For Al2Ga4As5P (Cm), the biaxial strain in the (100) plane is sought that yields a minimum direct gap of 0.95 eV, with a tolerance of 0.01 eV. Answers are obtained from PBEsol calculations carried out with VASP. The set of settings at which runs were possible comprises -1.5, 0, +1.5 and +3 % and no others.

The search starts at 0 % and returns 0.93 eV. The result falls short of the target. As the direction of the dependence is not yet known, a further run at +1.5 % is performed, yielding 0.69 eV. Reversing direction after the unfavourable step, we perform a run at -1.5 %, which gives 0.98 eV. The target of 0.95 eV lies between the results for -1.5 % and 0 %, which are neighbouring settings, but neither result falls within the tolerance. The closer of the two is 0 %, at 0.93 eV. Linear interpolation between them reaches the target at approximately -0.6 %.